Searching crystals that contain palladium for a chosen density

In this example we search among 11 crystals that contain palladium. The goal is a density of 5.73 g/cm³, within 0.20 g/cm³. We run PBEsol calculations in VASP 6.6.1, one candidate after another. Here are the candidates with their mean atomic mass. These values are known in advance.

| candidate | structure | mean atomic mass (u) |
|---|---|---|
| VNi2Pd3SiGe2 | Pm | 73.44 |
| CuPd2Ge | Heusler | 87.25 |
| Au3Pd | I4/mmm | 174.33 |
| Fe3Pd | C2/m | 68.49 |
| SrPdAs | P6_3/mmc | 89.65 |
| CoNi2Pd3Si3 | P3m1 | 64.43 |
| Sc2NiPd | Heusler | 63.76 |
| CuPd2Sn3 | R-3c | 105.42 |
| PdS2 | Pa-3 | 56.85 |
| Mg4AgPd3Sb4 | P-43m | 84.28 |
| PdSi2 | fluorite | 54.20 |

Here is a useful pattern from earlier results. Among crystals that contain palladium, the density is mostly higher when the mean atomic mass is higher. This guides the search.

Let us begin with SrPdAs. Its density is 6.43 g/cm³. This result is too high. So we pick a crystal with a lower mean atomic mass. We choose Mg4AgPd3Sb4, whose mean atomic mass is 84.28 u. It gives 6.67 g/cm³. The result for Mg4AgPd3Sb4 moved away from the target. This goes against the rule of thumb. So the mean atomic mass is not all that counts. We continue the search. Because the last result is too high, VNi2Pd3SiGe2 is chosen next for its lower mean atomic mass, 73.44 u. It yields 9.01 g/cm³. With VNi2Pd3SiGe2, we got further from the target. The rule of thumb did not work here. Other things besides the mean atomic mass matter. The search goes on. With the result above the target, the search moved to PdSi2, whose mean atomic mass is lower at 54.20 u, and obtained 5.67 g/cm³. This is the crystal we were looking for. The search stops here.